### Sr2NiWO6 (I4/m): choice of strain along [001] under uniaxial stress for a target transverse strain

Question: which strain along [001] under uniaxial stress brings the transverse strain of Sr2NiWO6 (I4/m) to 0.791 %, within 0.080 %? Method: CHGNet 0.3.0 in the chgnet package. No setting other than -2, -1, +1 and +2 % is open for a run.

The search starts at -1 %. The result there is 0.405 %.

So far the result is too low. Since a crystal that is stretched in one direction usually shrinks across it, the search moves to -2 %. The value there is 0.800 %.

That is within the allowed distance from 0.791 %. The search is complete.

By interpolation, exactly 0.791 % corresponds to about -1.98 %.